This section records a search for the biaxial strain in the (0001) plane that brings the density of CoPtO2 (R-3m) to 11.46 g/cm³, with a tolerance of 0.03 g/cm³. All runs use HSE06 in the unnamed code. Calculations are available only at the following settings: -1.2, 0, +1.2 and +2.4 %.

Starting at 0 %, the result is 11.70 g/cm³. It is known that stretching a crystal usually lowers its density. With the current value too high, the next run therefore uses +2.4 % and returns 11.26 g/cm³. The last two runs, joined by a straight line, point to about +1.3 %. The nearest setting that can be used is +1.2 %, giving 11.48 g/cm³. This is within the tolerance, and the search ends after three runs.